We are looking for a formation energy of −2.4575 eV/atom, within 0.0600 eV/atom, among 11 crystals of space group P4/mmm. The formation energy is calculated for one crystal at a time, with PBE in VASP.

For each candidate, the mean nearest-neighbour distance is known from earlier calculations and is shown in the table.

```json
[
  {"candidate": "MnCuO2", "mean nearest-neighbour distance (Å)": 2.055},
  {"candidate": "Cs2GePbBr6", "mean nearest-neighbour distance (Å)": 3.087},
  {"candidate": "TiNbAl2Ni4", "mean nearest-neighbour distance (Å)": 2.569},
  {"candidate": "BaMg4Si3", "mean nearest-neighbour distance (Å)": 2.778},
  {"candidate": "ZnGeTe2", "mean nearest-neighbour distance (Å)": 2.935},
  {"candidate": "SbHF2", "mean nearest-neighbour distance (Å)": 2.131},
  {"candidate": "Ni3PtSi8", "mean nearest-neighbour distance (Å)": 2.378},
  {"candidate": "Cu3Os", "mean nearest-neighbour distance (Å)": 2.586},
  {"candidate": "Pb2SbBr", "mean nearest-neighbour distance (Å)": 3.181},
  {"candidate": "Mn6ZnGe", "mean nearest-neighbour distance (Å)": 2.491},
  {"candidate": "Y2NiSiO6", "mean nearest-neighbour distance (Å)": 1.945}
]
```

This trend holds for crystals of space group P4/mmm in earlier results: a larger mean nearest-neighbour distance mostly comes with a higher formation energy. It helps us decide which candidate to try. Starting with Cs2GePbBr6, we get −1.2795 eV/atom. Too high a result points to a smaller mean nearest-neighbour distance, and Mn6ZnGe, at 2.491 Å, is calculated next, yielding 0.0836 eV/atom. This time the rule of thumb failed: Mn6ZnGe took us further from the target. The mean nearest-neighbour distance alone does not decide the outcome. Since the result exceeds the target, the next candidate has a smaller mean nearest-neighbour distance. This is MnCuO2 (2.055 Å), which gives −0.9589 eV/atom. Since the result exceeds the target, the next candidate has a smaller mean nearest-neighbour distance. This is Y2NiSiO6 (1.945 Å), which gives −2.4933 eV/atom. So this crystal is the one we were looking for.